# The band gap of S (C2/m) as a function of pressure

At which pressure does the band gap of S (C2/m) come to 0.300 eV, to within 0.060 eV? This question is addressed through GAM calculations carried out in VASP. Structural relaxation had been carried out in advance with r2SCAN+D3(BJ), and the resulting geometries were used as given. Runs are possible at 0, 2, 4 and 8 GPa and at no other settings.

The initial run was made at 0 GPa and produced 0.839 eV. The first run used the setting at one end of the range, and its value came out too high. That leaves only the settings on one side, so 2 GPa is tried next. It gives 0.447 eV. The last step went in the right direction but not far enough, so the next run was made further on, at 4 GPa. It gave 0.170 eV. Between the neighbouring settings 2 GPa and 4 GPa the result passes the target of 0.300 eV, yet neither setting lies within the tolerance. The nearest result is that of 4 GPa, namely 0.170 eV. Interpolating linearly, the target would be reached at roughly 3.1 GPa.